We want to find which of 11 crystals that contain silicon has an elastic constant C44 of 36 GPa, within 2 GPa. We calculate the elastic constant C44 for one candidate at a time with PET-OMat-S in UPET. Earlier calculations supply the formation energy for all candidates, and I list them here.

| candidate | structure | formation energy (eV/atom) |
|---|---|---|
| VFeSi | half-Heusler | -0.33 |
| Si5Sn2 | R3m | 0.14 |
| HfSiC2 | P-4m2 | -0.02 |
| Pd6Si2Ge | P-62m | -0.62 |
| Zr2NiRuSi2 | R-3m | -0.35 |
| Si14GeC | P3m1 | 0.14 |
| WMoSi2Ge2 | P4mm | -0.19 |
| Hf3SiN4 | Pm-3m | -1.21 |
| Si3Ge | P3m1 | 0.02 |
| Ti2V2Si4As3P | I4mm | -0.53 |
| Co4Mo4SiGe3 | P-43m | -0.09 |

The choice follows a trend from earlier results. In crystals that contain silicon, the elastic constant C44 is mostly lower when the formation energy is higher.

1. We begin the search with VFeSi. Its elastic constant C44 comes out as 69 GPa.
2. Because the result is too high, we move to a higher formation energy and choose Si3Ge (0.02 eV/atom). Its result is 49 GPa.
3. This is above the target, so we pick a crystal with a higher formation energy next: Si5Sn2, with a formation energy of 0.14 eV/atom. It gives 37 GPa.

The search stops here, after three runs, because this crystal meets the target closely enough.